Calculations with r2SCAN, run in GPAW, are used to locate the biaxial strain in the (001) plane at which the density of Na4Br3Cl (Pm-3m) comes to 3.060 g/cm³, with a tolerance of 0.007 g/cm³. Calculations are available at -1, 0, +1 and +2 % and at no other settings.

The first run, at 0 %, gives 3.011 g/cm³. It is known that stretching a crystal usually lowers its density. Given a value that is too low, the search turns to -1 %, where the result is 3.060 g/cm³. Here the result agrees with the target of 3.060 g/cm³ to within the tolerance, and the search closes after two runs.